## Finding a crystal with the required effective electron mass among single layers

Task: among 10 single layers, identify one whose effective electron mass is 0.57 mₑ to within 0.02 mₑ. The effective electron mass is obtained with GLLB-SC calculations in GPAW 26.7.0, one crystal at a time. The geometries used here come from relaxations with PBE.

From earlier calculations, the band gaps of the candidates are as follows.

```
candidate,band gap (eV)
TeO2,4.40
CdHgBr4,3.77
SnSeS,1.81
ZrS2,2.43
ZrSeS,1.46
ScBiSb2Te4Se2,1.48
BiSb3Se6,1.24
In6Se5S,2.62
Cu2WSe2S2,2.20
YInS2Cl2,5.02
```

Earlier results for single layers show that those with a larger band gap mostly have a larger effective electron mass. This guides the choice. We begin with ZrSeS, which gives 0.43 mₑ. The value is too low. Moving to a larger band gap, SnSeS (1.81 eV) gives 0.37 mₑ. SnSeS does not follow the rule of thumb: its result lies further from the target. Other factors besides the band gap matter, and we continue. Since the value falls short of the target, we choose a larger band gap: In6Se5S (2.62 eV), which gives 0.22 mₑ. Contrary to the rule of thumb, In6Se5S took the result further from the target. The band gap alone does not decide the matter, and we go on. Since the value falls short of the target, we choose a larger band gap: TeO2 (4.40 eV), which gives 0.71 mₑ. A straight line through the last two results puts the target at a band gap of about 3.89 eV. Of those left, CdHgBr4 is nearest (3.77 eV) and gives 0.58 mₑ. That is close enough to the target, so this crystal is the answer.